Target: a volume per atom of 15.52 Å³ for PtRhW6 (P4/mmm), within 0.02 Å³, to be reached by adjusting the biaxial strain in the (001) plane. Runs use MACE-MPA-0 in MACE. Runs are possible only at -2, -1, 0, +1 and +2 %.

First run at +2 % gives 15.75 Å³.

Next run: +1 %, chosen because the value is too high and stretching a crystal usually gives it more volume. It gives 15.68 Å³.

A straight line through the last two runs reaches the target at about -1.3 %. The nearest available setting is -1 %, which gives 15.51 Å³.

This is within the tolerance, so the search ends.